### Tuning the density of MnFeCo3Pd3 (P4mm) through the biaxial strain in the (001) plane

For MnFeCo3Pd3 (P4mm), we look for the biaxial strain in the (001) plane that brings the density to 9.43 g/cm³, allowing a deviation of 0.01 g/cm³, and we do so by running MACE-MPA-0 calculations in MACE 0.3.16. In answering this, we are restricted to the settings at which a run can be made, namely -0.8, 0, +0.8 and +1.6 %.

Our first run is made at +0.8 % and returns 9.38 g/cm³. So far the result is too low. Physics tells us that stretching a crystal usually lowers its density, and following that hint we move to −0.8 %, where the value comes out at 9.49 g/cm³. If we draw a straight line through the last two results, it meets the target at roughly +0.07 %. We therefore run at 0 %, the closest setting available, and obtain 9.43 g/cm³. Since this is within the tolerance of the target, the search ends at this point.

The table below collects all of the runs just described, listed in the order in which they were carried out.

```
strain (%)	density (g/cm³)
0.8	9.38
-0.8	9.49
0	9.43
```